Searching among crystals that contain magnesium for a crystal with a target minimum direct gap

The minimum direct gap is to be calculated with RPBE in SIESTA 5.4.2, one crystal at a time, until one of 11 crystals that contain magnesium is found with a value of 2.888 eV, within 0.100 eV. Before these calculations, the crystal structures had been relaxed with PBEsol.

For every candidate, the mean atomic mass is known in advance:

```
candidate           mean atomic mass (u)
MgSnO3 (R32)                        38.2
MgTa2O6 (P4_2/mnm)                  53.6
Sr2MgB2O6 (C2/m)                    28.8
MgCd3O4 (P3m1)                      53.2
MgCd3Hg3Te7 (R3m)                  132.6
MgS (P6_3mc)                        28.2
MgZn3O4 (Cm)                        35.6
MgAlInO4 (R3m)                      32.9
MgCd3Se3S (R3m)                     78.8
Mg4ZnO5 (Immm)                      24.3
MgZn4Cd3O8 (Cm)                     46.9
```

The choice of candidates is guided by a trend seen in earlier results for crystals that contain magnesium: where the mean atomic mass is higher, the minimum direct gap is mostly smaller.

We start with MgSnO3. Its minimum direct gap comes out as 2.450 eV. The value is too low, so the search turns to a lower mean atomic mass: Sr2MgB2O6, at 28.8 u, gives 4.974 eV. Assuming a linear relation through the last two results, the target corresponds to a mean atomic mass of about 36.6 u. The remaining candidate closest to this is MgZn3O4, with a mean atomic mass of 35.6 u, and it yields 1.667 eV. A linear estimate from the last two results places the target near a mean atomic mass of 33.1 u. The closest remaining candidate is MgAlInO4, with 32.9 u, which yields 2.950 eV. That is within the tolerance, so this is the crystal the search was meant to find.